### The biaxial strain in the (001) plane required for a prescribed mean nearest-neighbour distance in Ga4As3P (Cm)

This search targets a mean nearest-neighbour distance of 2.403 Å (within 0.002 Å) for Ga4As3P (Cm) by varying the biaxial strain in the (001) plane. All runs use PET-MAD-S 1.6 in UPET 0.3.1. Only the settings -3, -2, -1 and 0 % could be computed, so the answer has to be chosen from among them.

The initial run at 0 % gives a value of 2.413 Å.

At this point my result was too high. It is known that stretching a crystal usually moves its atoms apart, so the next setting I chose was −1 %, and it yielded 2.403 Å.

With 2.403 Å at −1 %, the target of 2.403 Å is reached after two runs.